Search for the biaxial strain in the (0001) plane that gives LaLuAl2O6 (R32) the wanted mean nearest-neighbour distance

The aim is to find the biaxial strain in the (0001) plane at which LaLuAl2O6 (R32) has a mean nearest-neighbour distance of 2.000 Å (within 0.002 Å), using PET-OMAD-S calculations carried out with UPET. Only the settings 0, +1, +2 and +3 % were accessible in the calculations.

The search begins at 0 %, where the result is 1.986 Å. It is known that stretching a crystal usually moves its atoms apart. With the current value too low, +2 % is chosen next and yields 2.011 Å. Joining the last two runs by a straight line gives an estimate of about +1.1 %, and the closest setting that can be used, +1 %, gives 1.999 Å. This lies within the tolerance, so the search ends here.

Listed in the following table, in the order in which they were carried out, are all runs described above.

| strain (%) | mean nearest-neighbour distance (Å) |
|---|---|
| 0 | 1.986 |
| 2 | 2.011 |
| 1 | 1.999 |